### The mean nearest-neighbour distance of crystals that contain silicon and a search for a set value

Which of 8 crystals that contain silicon has a mean nearest-neighbour distance of 1.79 Å, within 0.01 Å? The mean nearest-neighbour distance is calculated with MEAM in LAMMPS, one candidate at a time. Known values of the mean atomic mass for the candidates are listed here.

```
candidate    structure  mean atomic mass (u)
Si3C             P-4m2                    24
Si5C              P3m1                    25
Si5C3               Cm                    22
Si3C              P3m1                    24
SiC             P6_3mc                    20
Si2C              C2/m                    23
Si2C3            I-4m2                    18
SiC        zinc blende                    20
```

Guide for the search: in earlier results for crystals that contain silicon, a higher mean atomic mass mostly came with a larger mean nearest-neighbour distance. The calculation for Si3C (P3m1), the first candidate, gives 2.06 Å. This is too high, so the next candidate has a lower mean atomic mass: SiC (zinc blende), at 20 u. It gives 1.89 Å. A straight line through the last two results puts the target at a mean atomic mass of about 18 u. Of the remaining candidates, Si2C3 comes nearest, at 18 u, and gives 1.79 Å. This crystal is the one sought, and the search ends.